We have 14 crystals that contain cadmium and want one with a band gap of 2.4 eV, within 0.1 eV. The band gap is calculated for one candidate at a time, with HISS using the unnamed plane-wave code. These calculations start from structures that had been relaxed with r2SCAN, not with the method used for the values themselves.

The mean atomic mass is already known for every candidate and is listed in the table below.

| candidate | structure | mean atomic mass (u) |
|---|---|---|
| Zn2CdHgS4 | R3m | 71.5 |
| ZnCd3S4 | P-43m | 66.4 |
| CdHg2S3 | Imm2 | 101.6 |
| GaCd2AgSe2S2 | Fmm2 | 78.1 |
| CdGeP2 | I-42d | 61.7 |
| GaCd2AgSe4 | I-42m | 89.8 |
| CdGeAs2 | I-42d | 83.7 |
| ZnCdTe2 | P3m1 | 108.2 |
| Ga4CdBi4S | R3m | 125.9 |
| CdPbP2 | I-42d | 95.4 |
| GaCd2AgS4 | I-42m | 66.3 |
| CdZnS2 | P-4m2 | 60.5 |
| CdZnS2 | P3m1 | 60.5 |
| MgCdSi2P4 | I-4 | 39.6 |

The choice is guided by earlier results for crystals that contain cadmium. In these, a higher mean atomic mass mostly comes with a smaller band gap.

The search starts with CdGeAs2, which gives 0.8 eV. Below the target: a lower mean atomic mass is needed, and MgCdSi2P4, at 39.6 u, gives 2.4 eV. This matches the target within the tolerance, so this crystal is the one we were looking for.